## Finding the share of Se replaced by S that gives AlAgSe2 (I-42d) a target density

At what share of Se replaced by S does AlAgSe2 (I-42d) reach a density of 4.7 g/cm³, within 0.1 g/cm³? I worked it out with r2SCAN calculations in the unnamed code. I can only run the calculations at 0, 25, 50, 75 and 100 %, so the answer has to come from one of those settings.

My first run was at 50 %, which gives 4.5 g/cm³. That is too low, and one run doesn't tell me which way to go, so I made a second run at 0 %. It gives 4.9 g/cm³. A linear estimate from the last two runs gives roughly 25 %, so the next run was at 25 %, the closest I can do, with 4.7 g/cm³. That meets the target within the tolerance, after three runs.